# Finding the biaxial strain in the (0001) plane that gives InAgBr2 (P-3m1) a chosen mean nearest-neighbour distance

At which biaxial strain in the (0001) plane does the mean nearest-neighbour distance of InAgBr2 (P-3m1) reach 3.0587 Å, within 0.0020 Å? This is answered by calculations with MACE-MPA-0 in MACE 0.3.16. Within this protocol, a run can be made at each of 0, +1.5, +3 and +4.5 %, and at no setting outside this list.

The first run, at 0 %, gives 3.0470 Å.

The present result is too low, and stretching a crystal usually moves its atoms apart. This points to +1.5 % as the next setting. There the value comes out at 3.0596 Å. This value satisfies the tolerance, so the protocol stops at this point.